**Search among crystals of space group P4mm that contain ruthenium for a specified value of the volume per atom**

The task is to identify which of 9 crystals of space group P4mm that contain ruthenium has a volume per atom of 12.708 Å³ within 0.100 Å³. Candidates are calculated one after another with r2SCAN+rVV10, using the unnamed plane-wave code.

Known values of the mean atomic mass are collected for every candidate in the table below.

```
candidate  mean atomic mass (u)
Al3NiIrRu                 72.15
TiTaNbRu3                104.16
TaNbRu3W                 126.82
Ta2CrRuN2                 90.50
Al3NiPtRu                 72.63
Al3NiRhRu                 57.27
ZnPdRuPb                 120.02
HfTaNbRu3                125.93
ZrTaNbRu3                111.38
```

Among crystals of space group P4mm that contain ruthenium, earlier results indicate that the volume per atom is mostly larger where the mean atomic mass is higher. This trend was used in selecting candidates.

1. For ZnPdRuPb, the first candidate, the volume per atom is calculated to be 16.124 Å³.
2. As the value exceeds the target, a candidate with a lower mean atomic mass is chosen, namely Al3NiIrRu (72.15 u), which yields 12.750 Å³.

As this value lies within the tolerance of the target, the search among the crystals was concluded with this candidate.